Which of 9 crystals with the rock-salt structure has a transverse speed of sound of 2.54 km/s, within 0.09 km/s? Candidates are calculated one at a time, using HSE06 in the unnamed plane-wave code. The table lists the mean nearest-neighbour distance for each candidate. The values come from earlier calculations.

| candidate | mean nearest-neighbour distance (Å) |
|---|---|
| TaGe | 2.609 |
| CdS | 2.727 |
| PbS | 2.984 |
| TaB | 2.288 |
| ZrC | 2.345 |
| TaC | 2.224 |
| MgTe | 2.965 |
| MgSe | 2.733 |
| GaN | 2.105 |

Earlier results cover crystals with the rock-salt structure. In these, the transverse speed of sound is mostly lower where the mean nearest-neighbour distance is larger. The search uses this as a guide.

First up: TaB, with a calculated transverse speed of sound of 3.61 km/s.

The result is too high. Next is TaGe, with a larger mean nearest-neighbour distance (2.609 Å). It gives 2.52 km/s.

This crystal fits the requirement. No further candidates are needed.